Selecting from films with (110) faces that contain nitrogen by minimum direct gap

The search covers 10 films with (110) faces that contain nitrogen and looks for a minimum direct gap of 0.8 eV, allowing 0.1 eV. Candidates are calculated singly with r2SCAN, using VASP 6.6.1.

The following table gives the mean nearest-neighbour distance of the candidates, taken from calculations made earlier.

| candidate | crystal structure | film | mean nearest-neighbour distance (Å) |
|---|---|---|---|
| SiN2(110) | Pa-3 | 9.4 Å | 1.5993 |
| NbN(110) | I4_1md | 5.1 Å | 2.1149 |
| BN(110) | zinc blende | 3.8 Å | 1.4821 |
| ScInN2(110) | P4/mmm | 4.6 Å | 2.2011 |
| Sc2Ga3N5(110) | – | 8 Å, Sc at the surface | 2.0750 |
| Ca2AuN(110) | Cmcm | 6.8 Å | 2.4120 |
| AlN(110) | zinc blende | 12.4 Å | 1.8532 |
| ScN(110) | zinc blende | 6.8 Å | 2.0415 |
| TaNO(110) | P2_1/c | 3.5 Å | 1.9186 |
| Al3As2N(110) | – | 12 Å, N at the surface | 2.1917 |

Among films with (110) faces that contain nitrogen, earlier results show that those with a larger mean nearest-neighbour distance mostly have a smaller minimum direct gap. This guides the choice of the next candidate.

The first calculation, for AlN(110), yields 3.6 eV. With the last result too high, ScInN2(110) is chosen next for its larger mean nearest-neighbour distance of 2.2011 Å. Its calculation gives 0.8 eV. The result matches the target of 0.8 eV within the tolerance, so the search stops with this crystal.